## How the biaxial strain in the (100) plane was adjusted to set the density of In2CoAu (Cmmm)

In this example we wanted to know at which biaxial strain in the (100) plane the density of In2CoAu (Cmmm) reached 9.69 g/cm³, within 0.02 g/cm³. We answered this with PET-OMat-S calculations in UPET. We could only run calculations at 0, +1, +2 and +3 %, so we limited the search to these settings.

At 0 %, the first calculation gave 9.86 g/cm³. At this point the value was too high. We knew that stretching a crystal usually lowers its density, so we chose +2 % as the next setting, on the side that this pointed to. It gave 9.65 g/cm³. The target lay between the results at 0 % and +2 %, so we tried +1 %, which lies between them. It gave 9.76 g/cm³. The results for +1 % and +2 % lay on either side of the target of 9.69 g/cm³, but each was outside the tolerance. Because +1 % and +2 % were adjacent settings, the search stopped here. The nearest result came from +2 %, at 9.65 g/cm³. Interpolating linearly, we found that the target would be met at about +1.6 %.